The task in this exercise is to find the share of Se replaced by S that brings the formation energy of SiSe2 (Ibam) to −0.584 eV/atom, to within 0.020 eV/atom, using PBE+D3(BJ) as implemented in GPAW. Calculations are available only at the following settings: 0, 25, 50, 75 and 100 %.

At 50 %, the first result is −0.552 eV/atom. The value is too high, but one result does not show the direction. A second run at 25 % gives −0.464 eV/atom. Wrong direction, then. A run at 100 %, on the opposite side, gives −0.734 eV/atom. Since the target falls between the values at 50 % and 100 %, the next run is at 75 %, between the two. The result is −0.641 eV/atom. Both neighbours, 50 % and 75 %, miss the target of −0.584 eV/atom, although it lies between their results. The nearer is 50 %, with −0.552 eV/atom. By linear interpolation, the target would be met at about 59 %.

For reference, all runs from this exercise are collected here in the order they were carried out.

```
share replaced (%)  formation energy (eV/atom)
50                                      −0.552
25                                      −0.464
100                                     −0.734
75                                      −0.641
```